The task is to find, among 11 films with (110) faces, one with an electron affinity of 2.9 eV, within 0.1 eV. Candidates are calculated one after another with LDA in SIESTA.

For each candidate, the band gap is available from earlier calculations:

| candidate | crystal structure | film | band gap (eV) |
|---|---|---|---|
| Hf2Sn3O10(110) | – | 7 Å, Hf at the surface | 1.62 |
| BaSrTe2(110) | – | 9 Å, Ba at the surface | 1.89 |
| Si3Ge(110) | Pmma | 6.9 Å, H-capped | 1.81 |
| CdTe(110) | – | 9 Å, Te at the surface | 1.57 |
| CaTe(110) | rock salt | 6.7 Å | 0.85 |
| GaCuSe2(110) | I-42d | 5.9 Å | 0.62 |
| SrSe(110) | rock salt | 15.4 Å | 1.80 |
| GaSb(110) | zinc blende | 12.8 Å | 0.44 |
| CdSe(110) | zinc blende | 6.5 Å | 1.56 |
| GeSnSe2(110) | Cmc2_1 | 12.5 Å | 0.65 |
| Cs5Br2Cl3(110) | – | 14 Å, Br at the surface | 4.42 |

Among films with (110) faces, a larger band gap has mostly gone with a smaller electron affinity in earlier results. This guides which candidate to try next. We start with SrSe(110), which gives 2.1 eV. The value is too low. CaTe(110), whose band gap is smaller at 0.85 eV, comes next and gives 2.9 eV. This crystal therefore meets the target of 2.9 eV, and the search is complete.